Dependence of the density of W (bcc) on biaxial strain in the (111) plane

The question is at which biaxial strain in the (111) plane the density of W (bcc) comes to 19.016 g/cm³ to within 0.040 g/cm³. It is answered by calculations with PBEsol in the unnamed code. Calculations can be carried out at the following settings only: -2, -1, 0, +1 and +2 %.

Starting at -2 %, the calculation yields 19.878 g/cm³. The current result is too high. It is known that stretching a crystal usually lowers its density, so the search moves to 0 %, where the value is 19.453 g/cm³. Estimate (straight line through the last two runs): about +2.1 %. Next run at +2 %, nearest available. Result: 19.001 g/cm³. This is within the tolerance, and the search ends.

Each of the runs described is set out in the table that follows, in the order performed.

```
strain (%)  density (g/cm³)
-2                   19.878
0                    19.453
2                    19.001
```